**Crystals of three elements: search for a crystal with the required minimum direct gap**

Which of 14 crystals of three elements has a minimum direct gap of 6.3 eV, within 0.2 eV? Candidates were calculated one at a time using HSE06@PBE in GPAW. The crystal structures had been relaxed with PBEsol beforehand. The table below gives the known mean atomic mass for every candidate.

| candidate | structure | mean atomic mass (u) |
|---|---|---|
| La2NCl3 | Ibam | 66.4 |
| MgZn3O4 | I-42m | 35.6 |
| Ca2SiO4 | Pnma | 24.6 |
| In2AsP | Cm | 83.9 |
| Ca3In2As4 | Pnnm | 72.2 |
| AgSbS2 | R-3 | 73.4 |
| KMgH3 | cubic perovskite | 13.3 |
| CsSnF3 | cubic perovskite | 61.7 |
| Cs2IF | P4/mbm | 102.9 |
| Sn2TeO5 | C2/c | 55.6 |
| Y2TeO6 | R-3 | 44.6 |
| Ca3PbO4 | C2/m | 48.9 |
| Ga6AsP5 | P3m1 | 54.0 |
| ZrHfSe4 | P4/nbm | 97.6 |

The candidates were ordered using a trend found in earlier results for crystals of three elements: those with a higher mean atomic mass mostly had a smaller minimum direct gap.

1. The search started with La2NCl3, which gave 4.7 eV.
2. To bring the value up, a lower mean atomic mass was needed. Y2TeO6, at 44.6 u, was calculated and returned 5.0 eV.
3. The value was below the target. Ca2SiO4 followed, with a lower mean atomic mass of 24.6 u, and yielded 6.2 eV.

The result met the target of 6.3 eV within the tolerance, so this was the crystal being sought.